I search for the thickness of a film with (110) faces that gives Co (fcc) a net spin moment per atom of 1.788 μB (tolerance 0.006 μB), calculating with PBEsol in GPAW 26.7.0. Runs are possible at 3.7, 4.9, 6.1 and 7.4 Å only, so I have to work with those points.

The first setting I try is 4.9 Å. Result: 1.708 μB. Too low. With a single run I cannot tell the direction, so I make a second run at 6.1 Å, which gives 1.699 μB. Wrong direction. Next run at 3.7 Å, on the other side: 1.787 μB. The result matches the target of 1.788 μB closely enough, so I end the search.